Which biaxial strain in the (10-10) plane puts the minimum optical phonon frequency of Ta2NbN3 (R32) at 219.9 cm⁻¹, allowing 0.5 cm⁻¹ either way? Runs with LDA in the unnamed code provide the answer. The calculations could be run only at -1.6, -0.8, 0, +0.8 and +1.6 %.

We start at 0 %. The result is 224.5 cm⁻¹.

The value is too high. One run cannot tell us the direction, so we try +1.6 % next. The result is 215.5 cm⁻¹.

A straight line through the last two runs reaches the target at about +0.82 %. The nearest available setting is +0.8 %, which gives 220.2 cm⁻¹.

This meets the target closely enough, and the search ends.